Which of the films with (010) faces that contain molybdenum reaches the wanted surface energy

Calculations with MACE-MPA-0 in MACE 0.3.16 are used to find which of 12 films with (010) faces that contain molybdenum has a surface energy of 2.55 J/m². Candidates are taken one by one, and a deviation of up to 0.05 J/m² is accepted. Known values of the mean nearest-neighbour distance, from earlier calculations, are listed for each candidate below.

| candidate | crystal structure | film | mean nearest-neighbour distance (Å) |
|---|---|---|---|
| HfMoSi(010) | Pnma | 6.9 Å | 2.583 |
| W2MoSi6(010) | Fmmm | 3.9 Å | 2.494 |
| Zr3Ru2MoSi3(010) | Amm2 | 5.9 Å | 2.558 |
| WMoSi2Ge2(010) | Amm2 | 4.6 Å | 2.565 |
| W2Mo(010) | Cmmm | 19.1 Å | 2.716 |
| TaMo5(010) | Cmmm | 13.5 Å | 2.720 |
| ZrIr2MoSi2(010) | Pmc2_1 | 7.2 Å | 2.450 |
| Nb2WMo2(010) | Fmm2 | 6.8 Å | 2.708 |
| TiMo3N2(010) | Imm2 | 4.2 Å | 2.096 |
| TiMo3CN(010) | Imm2 | 6.4 Å | 2.042 |
| W5Mo(010) | Cmmm | 6.7 Å | 2.728 |
| Ta3Mo2(010) | Fmmm | 4.6 Å | 2.696 |

The search relies on a trend seen in earlier results for films with (010) faces that contain molybdenum. Those with a larger mean nearest-neighbour distance mostly have a higher surface energy.

The first calculation, for W2Mo(010), gives 3.68 J/m².

The result is above the target. A crystal with a smaller mean nearest-neighbour distance is next, TiMo3N2(010) at 2.096 Å, and it gives 1.96 J/m².

The result is below the target. A crystal with a larger mean nearest-neighbour distance is next, ZrIr2MoSi2(010) at 2.450 Å, and it gives 2.36 J/m².

By a linear estimate from the last two results, the target lies near a mean nearest-neighbour distance of 2.618 Å. The closest candidate left is HfMoSi(010) (2.583 Å). It gives 2.55 J/m².

That matches the target of 2.55 J/m², so this is the crystal sought. The search stops here.